# TaC (rock salt): solving for the share of Ta replaced by Nb that yields a given density

Goal of this workflow: a density of 12.4 g/cm³ (within 0.3 g/cm³) for TaC (rock salt), reached by adjusting the share of Ta replaced by Nb. Each run is an LAK calculation in VASP. The settings available for a run are 0, 25, 50, 75 and 100 %, and nothing in between.

We start at 75 % and get 9.2 g/cm³. Since the result falls short and a single run shows no direction, we check 25 % as well. There the value is 12.5 g/cm³. That is close enough to 12.4 g/cm³, and the search ends after two runs.